Problem: at which biaxial strain in the (0001) plane does the volume per atom of ZnNiSe2 (R-3m) reach 16.462 Å³, to within 0.020 Å³? This is answered by calculations with PBEsol in GPAW 26.7.0. Calculations can only be run at the following settings: -2.4, -1.6, -0.8 and 0 %.

Run 1 at -2.4 %: 16.102 Å³. The current result is too low. Given that stretching a crystal usually gives it more volume, -1.6 % is the sensible next choice, and it yields 16.224 Å³. A straight line through the two latest results meets the target near -0.04 %, so the next run is at 0 %: 16.465 Å³. This is within the tolerance of the target, so the search ends here.

All the runs mentioned so far are given in the table below, in the order of calculation.

| strain (%) | volume per atom (Å³) |
|---|---|
| -2.4 | 16.102 |
| -1.6 | 16.224 |
| 0 | 16.465 |